Which of 13 crystals that contain sodium has a formation energy of -1.2195 eV/atom, within a tolerance of 0.1000 eV/atom? To answer this, the formation energy of individual candidates is calculated in turn with r2SCAN in the unnamed code. Values of the volume per atom, obtained in earlier calculations, are available for all candidates and are given below.

| candidate | structure | volume per atom (Å³) |
|---|---|---|
| K2Na2I2O | I4/mmm | 30.890 |
| Na2ClF | P4/mmm | 17.848 |
| NaTaO3 | R-3 | 12.822 |
| BaNaNb2O6 | P4/mmm | 13.088 |
| NaHf2FeO6 | Amm2 | 13.665 |
| Na2MnN2 | P-3m1 | 13.939 |
| Na3CrF6 | P-31c | 13.389 |
| Na4Zn3HgAs4 | I-42m | 21.068 |
| NaLuSeS | I4_1md | 22.535 |
| Na3SbSe4 | I-43m | 26.344 |
| Na2Be2O3 | P2_1/c | 8.911 |
| Na3Y2ScO6 | C2/m | 13.073 |
| NaLaZrTiO6 | P2/m | 12.633 |

Among crystals that contain sodium, a larger volume per atom has generally been found to accompany a higher formation energy in earlier results. The selection of candidates is guided accordingly.

1. Starting with Na2ClF, the calculated formation energy is -2.3763 eV/atom.
2. This value is too low, so a crystal with a larger volume per atom is considered next: Na3SbSe4, whose volume per atom is 26.344 Å³. It gives -0.8819 eV/atom.
3. A linear estimate from the last two results puts the target near a volume per atom of 24.425 Å³. The closest remaining candidate is NaLuSeS (22.535 Å³), which yields -1.9697 eV/atom.

The guiding rule, applied to the results gathered so far, confines the volume per atom of the wanted crystal to the range from 22.535 Å³ to 26.344 Å³. No candidate that remains untried lies in that range, and the search accordingly concludes after three runs. Of the crystals examined, Na3SbSe4 came closest, with -0.8819 eV/atom.